At which pressure does CaVO3 (cubic perovskite) attain a lattice parameter a of 3.7795 Å, within 0.0040 Å? CHGNet 0.3.0 calculations in the chgnet package address this. Runs are available at 0, 3, 6, 9 and 12 GPa and at no intermediate values.

Starting from 0 GPa, the result is 3.8480 Å. At this stage the result is too high. It is known that pressure usually shortens the lattice parameters. The search therefore moves to 3 GPa, which yields 3.8273 Å. A straight line through the last two runs reaches the target near 9.9 GPa. The nearest available setting, 9 GPa, gives 3.7965 Å. Following a straight line through the latest pair of runs points to roughly 12.3 GPa. The calculation at 12 GPa returns 3.7770 Å. Since this matches the target of 3.7795 Å within the tolerance, no further runs are needed.